For Li2TaNbO6 (R3), the pressure is sought that gives a volume per atom of 10.53 Å³, with a tolerance of 0.03 Å³. All runs use PBE in SIESTA 5.4.2. Only the settings 0, 2, 4, 6 and 8 GPa are available for the calculations.

First setting: 8 GPa. Result: 10.26 Å³.

At this stage the result is too low, and pressure lowers the volume per atom. Setting 6 GPa is therefore run next. It gives 10.40 Å³.

Estimate (straight line through the last two runs): about 4.1 GPa. Next run at 4 GPa, nearest available. Result: 10.55 Å³.

The value is within the tolerance, which ends the search after three runs.